## Selection among crystals of space group I4/mmm that contain nitrogen by minimum direct gap

The question is which of 10 crystals of space group I4/mmm that contain nitrogen has a minimum direct gap of 0.66 eV, within 0.07 eV. The minimum direct gap is calculated for one candidate at a time with r2SCAN in GPAW 26.7.0.

Values of the mean nearest-neighbour distance are available for every candidate from prior calculations. They are given in the table.

```
candidate  mean nearest-neighbour distance (Å)
Sr2ZnN2                                 2.1143
Ca2ZnN2                                 2.0550
Ba2CdN2                                 2.2756
YSc2N3                                  2.2238
Li2SiN2                                 1.7906
Ba2ZnN2                                 2.1517
Li2CN2                                  1.5643
Li2GeN2                                 1.8554
Sc2InN3                                 2.2304
Ba2BeN2                                 2.0150
```

In earlier results for crystals of space group I4/mmm that contain nitrogen, the mean nearest-neighbour distance and the minimum direct gap mostly move in opposite directions, a larger mean nearest-neighbour distance corresponding to a smaller minimum direct gap. This trend directs the search.

Starting with Sc2InN3, one obtains 0.98 eV.

The value lies above the target. Choosing a larger mean nearest-neighbour distance, the next candidate is Ba2CdN2 at 2.2756 Å, giving 0.65 eV.

With this result the search among the crystals is complete, after two runs.